At which strain along [0001] under uniaxial stress does the uniaxial stress of ZrTi2N3 (P-3m1) reach -2.78 GPa, within 0.50 GPa? Calculations with PBE in ABINIT are used to answer this question. Within this study, a crystal can be computed at -1.5, -0.75, +0.75 and +1.5 % only.

An initial run is made at +1.5 %, and it gives 5.08 GPa. It is well established that more stretching needs more tensile stress. As the current result was too high, the setting +0.75 % was the sensible next choice, and it returned 2.52 GPa.

A linear estimate from the two most recent results points to roughly -0.80 %. The closest setting that can be used is -0.75 %, and it yields -2.64 GPa. The value is acceptably close to -2.78 GPa, and no further runs are required.